# Matching a required ionisation energy within films with (11-20) faces

Candidates are taken from 10 films with (11-20) faces and calculated one by one with the unnamed plane-wave code at the r2SCAN+D3(BJ) level, until one has an ionisation energy within 0.1 eV of 6.9 eV. All structures had been relaxed beforehand using r2SCAN. Earlier calculations give the following band gap for each candidate.

```
candidate,crystal structure,film,band gap (eV)
ZnCdSeS(11-20),R3m,10.0 Å,2.0
In3AsP2(11-20),P3m1,8.5 Å,1.5
ScGa3C3(11-20),P-6m2,8.6 Å,0.6
Zn2Cd3Se2S3(11-20),R3m,4.0 Å,2.6
Zn5Te4Se(11-20),R3m,4.2 Å,2.9
ZnCdTe2(11-20),P3m1,8.8 Å,2.2
In5P3N2(11-20),R3m,7.8 Å,0.9
CdSnO3(11-20),R-3,5.5 Å,1.8
LuGaO3(11-20),R3c,10.8 Å,3.4
Ga3InSb2As2(11-20),P3m1,10.7 Å,0.9
```

The choice of the next candidate follows a trend seen in earlier results for films with (11-20) faces: a larger band gap mostly comes with a higher ionisation energy.

ZnCdTe2(11-20) is calculated first. Result: 5.6 eV. The value is too low. LuGaO3(11-20), whose band gap is larger at 3.4 eV, is calculated next and gives 6.9 eV. This crystal fits the search, which ends after two runs.